Here is the search for a band gap of 1.467 eV, within 0.080 eV, among 12 crystals of space group Pmm2. The band gap was calculated for one candidate at a time, with HSE06@PBE in GPAW. I should mention that the crystal structures were relaxed beforehand with r2SCAN+D3(BJ), not with the method used here.

The mean atomic mass of every candidate is already known and is listed below.

```
candidate  mean atomic mass (u)
WMo3Se2S6                  68.5
AlBAs2                     46.9
AlB3PN3                    16.6
ZnSn7O8                    64.0
AlGa2BN4                   29.2
GaB3PN3                    21.9
AlB3AsN3                   22.0
AlBP2                      24.9
AlGa2BP4                   37.6
W2SeS3                     90.5
ZnSn5O6                    62.9
MgSn5O6                    59.5
```

I chose candidates with one trend in mind: in earlier results for crystals of space group Pmm2, those with a higher mean atomic mass tend to have a smaller band gap.

1. I started with MgSn5O6, which came out at 0.526 eV.
2. Since the result is below the target, I picked AlGa2BP4, whose mean atomic mass is lower, at 37.6 u. It came out at 1.732 eV.
3. Fitting a straight line to the last two results gives a mean atomic mass of 42.4 u or so for the target. Among the rest, AlBAs2 is closest at 46.9 u, and its value came to 0.740 eV.

No luck, I'm sorry to say. The search is done, and whilst the results and the guiding rule suggest a mean atomic mass somewhere from 37.6 u to 46.9 u, there isn't an untried candidate within those bounds. Of everything tested, AlGa2BP4 came nearest, at 1.732 eV.